The question in this part is which of 8 crystals that contain tantalum has a density of states near the Fermi level of 0.25 states/eV per atom, within 0.01 states/eV per atom, where the density of states near the Fermi level is calculated for one candidate at a time with MS2 in GPAW. The geometries were not relaxed as part of these calculations, but had been relaxed beforehand with PBEsol.

For each candidate, the mean atomic mass is already known, as shown in the table below.

<table>
<tr><th>candidate</th><th>mean atomic mass (u)</th></tr>
<tr><td>Ta2AlC (R-3m)</td><td>100</td></tr>
<tr><td>TiTaSi3Ge (C2)</td><td>64</td></tr>
<tr><td>TiTaSi2 (P-6m2)</td><td>71</td></tr>
<tr><td>TiTaGe2 (Pmm2)</td><td>94</td></tr>
<tr><td>TaGe (NiAs type)</td><td>127</td></tr>
<tr><td>TaMoN2 (P-6m2)</td><td>76</td></tr>
<tr><td>HfTaNi6 (P-6m2)</td><td>89</td></tr>
<tr><td>Ta3Co3SiGe2 (P-6)</td><td>99</td></tr>
</table>

The choice of candidates was guided by earlier results for crystals that contain tantalum, which show that those with a higher mean atomic mass mostly have a higher density of states near the Fermi level as well. I started with TaMoN2, and its density of states near the Fermi level comes out as 0.46 states/eV per atom. The result is too high, which points to a lower mean atomic mass. The next candidate is therefore TiTaSi3Ge, with a mean atomic mass of 64 u, and it gives 0.25 states/eV per atom. This meets the target of 0.25 states/eV per atom within the tolerance, so the search ends with this crystal after two runs.